Of 14 crystals that contain gallium, which reaches a minimum direct gap of 2.0 eV, within 0.1 eV? Calculations with LDA in PySCF 2.15.1 answer this, one candidate at a time. All calculations used structures relaxed earlier with PBEsol.

The following table gives the known mean atomic mass of each candidate.

\begin{tabular}{lrr}
\hline
candidate & structure & mean atomic mass (u) \\
\hline
AlGa2N3 & P6\_3mc & 35 \\
AlGa2P3 & P3m1 & 43 \\
Sc2AlGaN4 & P3m1 & 30 \\
GaN & rock salt & 42 \\
Al2Ga2AsP3 & Amm2 & 45 \\
Al2GaInN4 & P-42m & 37 \\
GaInCu2O4 & P-3m1 & 47 \\
GaN & NiAs type & 42 \\
GaP & zinc blende & 50 \\
GaAlP2 & P-4m2 & 40 \\
AlGa2Sb3 & P6\_3mc & 89 \\
Ga2AsP & P-4m2 & 61 \\
Ga3AlN4 & P-43m & 37 \\
GaAlAs2 & P3m1 & 62 \\
\hline
\end{tabular}

The choice is guided by earlier results for crystals that contain gallium: a higher mean atomic mass usually comes with a smaller minimum direct gap. First candidate: AlGa2P3. Its minimum direct gap comes out as 1.7 eV. The result lies below the target, so Al2GaInN4 is tried next, as its mean atomic mass is lower (37 u). It gives 2.0 eV. This meets the target within the tolerance, so the search ends here with this crystal.